We want the pressure at which Al2GaN3 (P4/nmm) has a lattice parameter c of 12.1975 Å, give or take 0.0100 Å. I used PET-OMAD-S in UPET to find it. The runs are limited to 0, 5, 10 and 20 GPa.

At 0 GPa, the first result is 12.3592 Å. The current value is too high. The relevant fact here is that pressure usually shortens the lattice parameters. Following it, the next setting is 10 GPa. That run gives 12.2022 Å. This is close enough to 12.1975 Å. The search ends after two runs.